Task: which of 10 crystals that contain hafnium has a maximum zone-centre phonon frequency without LO shift of 372.7 cm⁻¹, within 20.0 cm⁻¹? We calculate the maximum zone-centre phonon frequency without LO shift with MACE-MPA-0 in MACE, one candidate at a time.

For each candidate, the mean nearest-neighbour distance is known from earlier work. Here are the values.

| candidate | structure | mean nearest-neighbour distance (Å) |
|---|---|---|
| ZrHfCO | R3m | 2.27 |
| LiHf2BiO6 | I-42m | 2.16 |
| Ba2HfPbO6 | Fm-3m | 2.28 |
| Hf4CuAg | C2/m | 2.90 |
| HfTaSiGe | Pm | 2.57 |
| Zr2Hf2SnS10 | R-3m | 2.59 |
| Hf4VCr2N7 | C2/m | 2.15 |
| ZrHfGeSnO8 | I-4 | 1.95 |
| Hf3Sn3N8 | R-3m | 2.14 |
| HfTaWC3 | Imm2 | 2.23 |

Which candidate comes next? For crystals that contain hafnium, earlier results help. A larger mean nearest-neighbour distance there mostly means a lower maximum zone-centre phonon frequency without LO shift.

First we calculate Zr2Hf2SnS10. Its maximum zone-centre phonon frequency without LO shift is 305.3 cm⁻¹.

This is too low. So we pick a crystal with a smaller mean nearest-neighbour distance: HfTaSiGe, with 2.57 Å. It gives 368.1 cm⁻¹.

This is the crystal we were looking for.